To find the strain along [100] under uniaxial stress that gives TaWO4 (P-42_1m) a uniaxial stress of 2.599 GPa (within 0.500 GPa), I ran a series of r2SCAN calculations in VASP. Runs can be set up at -3, -1.5, +1.5 and +3 %, but not at any setting other than these.

A first run at -3 % comes out at -4.694 GPa. Here it helps to recall that more stretching needs more tensile stress. The value is currently too low, so the next run uses -1.5 % and gives -2.423 GPa. Drawing a straight line through the last two points puts the target near +1.8 %. I used +1.5 %, the closest available setting, and got 2.741 GPa. That counts as a match for the target, and the search is finished after three runs.